Among 13 crystals that contain fluorine, we look for one with a density of 2.67 g/cm³ within 0.10 g/cm³. The density is calculated for one candidate at a time with WC in GPAW.

The mean atomic mass of each candidate is already known and is listed below.

| candidate | structure | mean atomic mass (u) |
|---|---|---|
| ZrSF2 | P4/mmm | 40.32 |
| NiF2 | rutile | 32.23 |
| CuSnPF | P4/mmm | 58.06 |
| InF | CsCl type | 66.91 |
| SnF3 | Fm-3m | 43.93 |
| SrIF | P4/nmm | 77.84 |
| SrBrF | P4/nmm | 62.17 |
| Rb2SiF6 | Fm-3m | 34.78 |
| MgCd2F6 | P-3m1 | 40.35 |
| RbHgF3 | cubic perovskite | 68.61 |
| LiF | wurtzite | 12.97 |
| Sc3C2F | P-3m1 | 29.65 |
| Ca4Cl5F3 | P-43m | 32.88 |

The choice of candidates is guided by earlier results for crystals that contain fluorine. In these, the density is mostly higher when the mean atomic mass is higher.

Candidate 1 is ZrSF2. Its density is 3.21 g/cm³. Too high a result calls for a lower mean atomic mass. The candidate Ca4Cl5F3, at 32.88 u, gives 2.66 g/cm³. The result agrees with the target of 2.67 g/cm³ within the tolerance. This crystal is the one looked for.